We search 12 films with (110) faces for an ionisation energy of 4.708 eV, within 0.070 eV. Each candidate is calculated in turn with LDA in SIESTA 5.4.2. These calculations start from structures relaxed beforehand with PBE.

The band gap of each candidate is known from earlier calculations. The values are listed below.

```
candidate,crystal structure,film,band gap (eV)
Na2LiGaAs2(110),Cmce,9.2 Å,0.6
SiC(110),zinc blende,"9.3 Å, H-capped",2.0
GaN(110),zinc blende,8.0 Å,1.4
GaCuSe2(110),I-42d,8.0 Å,1.0
Si(110),Ia-3,"7.1 Å, H-capped",1.1
Sc4AlN5(110),I4/mmm,6.7 Å,0.4
Pb6Te2SeS3(110),P2/m,3.8 Å,0.3
GeSn(110),zinc blende,"11.0 Å, H-capped",0.2
SnTe(110),rock salt,13.6 Å,0.5
CuBS2(110),I-42d,7.1 Å,1.5
HfSiO4(110),I4_1/amd,9.4 Å,4.2
MgSnAs2(110),I-42d,6.5 Å,0.5
```

The choice follows a trend seen in earlier results for films with (110) faces. Those with a larger band gap mostly have a higher ionisation energy. We start with Sc4AlN5(110). The calculated ionisation energy is 3.689 eV. Too low. The next candidate should have a larger band gap. GaN(110), at 1.4 eV, gives 5.972 eV. The last two results define a straight line. It meets the target at a band gap of about 0.8 eV. GaCuSe2(110), at 1.0 eV, is nearest among those left. It yields 5.457 eV. Since the result is too high, SnTe(110) comes next. Its band gap of 0.5 eV is smaller. The calculation gives 4.681 eV. The crystal matches the target within the tolerance. The search ends.